Suppose we need a crystal with a volume per atom of 14.819 Å³, within 0.300 Å³, from a set of 9 crystals of space group P4/mmm. Calculations with PBE in the unnamed plane-wave code are done for one candidate after another.

The mean atomic mass of each candidate is already known and is listed below.

```
candidate    mean atomic mass (u)
BaLaNi2O6                      49
RbCa2Nb3O10                    38
CaMgNb2P4                      47
KLaTi2O6                       37
YCd4SbS2O2                     76
RbYV2O6                        37
ScGaN2                         36
Na2Si2O5                       20
SnPbBi2O6                      84
```

The choice is guided by a trend seen in earlier results for crystals of space group P4/mmm: a higher mean atomic mass mostly comes with a larger volume per atom.

A first calculation for CaMgNb2P4 yields a volume per atom of 18.010 Å³. This is too high, so we turn to a crystal with a lower mean atomic mass: ScGaN2, with 36 u. It gives 10.778 Å³. A straight line through the last two results puts the target at a mean atomic mass of about 42 u. Of the remaining candidates, RbCa2Nb3O10 comes nearest with 38 u, and it gives 14.757 Å³. This crystal is the one we were looking for, found after three runs.